For MnFe2Ni3 (P4/mmm), the biaxial strain in the (001) plane is adjusted until the maximum atomic spin moment comes to 2.454 μB, within 0.004 μB. The maximum atomic spin moment is calculated with PBEsol in GPAW. Runs are available only at -1, -0.5, 0, +0.5 and +1 %.

The first setting is 0 %. It gives 2.473 μB. The value is above the target. The direction is not yet known. A second run at +1 % gives 2.525 μB. From a straight line through the last two runs, the target lies at about −0.37 %. At −0.5 %, the nearest setting, the result is 2.454 μB. The search finished after three runs. The last result is within the tolerance.

Below is a table of all runs from this description, listed in order of execution.

| strain (%) | max. spin moment of an atom (μB) |
|---|---|
| 0 | 2.473 |
| 1 | 2.525 |
| −0.5 | 2.454 |